## Matching a target formation energy within crystals of space group I-4m2

Goal: one of 14 crystals of space group I-4m2 with a formation energy of −2.75 eV/atom, within 0.06 eV/atom. Candidates are calculated singly with PBE in the unnamed plane-wave code. The mean atomic mass of all candidates is known beforehand. It is given in the following table.

```
candidate   mean atomic mass (u)
GaIn4Bi5                  157.39
MnCuSb                     80.08
TiNbO4                     34.13
In5BiSb4                  127.01
Zn5TeSe4                   77.04
CaCoAgAs2                  71.34
Sc2GeTe2S2                 68.84
AlGa4P5                    46.07
GeSb2Te2S2                 90.78
InGeBiSe4                 101.76
Ga5BiSb4                  104.46
Si2Ge3Sn                   65.46
ScAgSO                     50.22
Al5BiSb4                   83.09
```

In earlier results for crystals of space group I-4m2, the formation energy was mostly higher when the mean atomic mass was higher. This guides the search.

1. For GeSb2Te2S2, the first candidate, the formation energy comes out as 0.00 eV/atom.
2. The result is above the target. Next is TiNbO4, with a lower mean atomic mass of 34.13 u, which gives −2.77 eV/atom.

This crystal meets the target, and I end the search.